Search among crystals of space group Imm2 that contain oxygen for a specified value of the formation energy

Which of 8 crystals of space group Imm2 that contain oxygen has a formation energy of -1.702 eV/atom, to within 0.010 eV/atom, is determined by calculating one candidate after another with vdW-DF-C09 in SIESTA. The candidates are listed below together with their mean atomic masses, which are known in advance.

```json
[
  {"candidate": "Sr2IrS2O2", "mean atomic mass (u)": 66.2},
  {"candidate": "Sr2RuS2O2", "mean atomic mass (u)": 53.2},
  {"candidate": "Sr2OsS2O2", "mean atomic mass (u)": 65.9},
  {"candidate": "Sr2TaS2O2", "mean atomic mass (u)": 64.6},
  {"candidate": "VBrClO", "mean atomic mass (u)": 45.6},
  {"candidate": "Ge3Pb5O8", "mean atomic mass (u)": 86.4},
  {"candidate": "Mg2Zn2CdO5", "mean atomic mass (u)": 37.2},
  {"candidate": "Sr2PtS2O2", "mean atomic mass (u)": 66.6}
]
```

Candidates were chosen with reference to earlier results for crystals of space group Imm2 that contain oxygen, which show that a higher mean atomic mass mostly goes with a higher formation energy.

For Ge3Pb5O8, the first candidate, the formation energy is calculated to be -1.221 eV/atom.

Since the value is too high, the search moves to a lower mean atomic mass. For Sr2TaS2O2, with 64.6 u, -2.450 eV/atom is obtained.

With the result below the target, Sr2PtS2O2 is selected next for its higher mean atomic mass of 66.6 u. This yields -1.702 eV/atom.

As this value lies within the tolerance of the target, the search among the crystals was concluded with this candidate.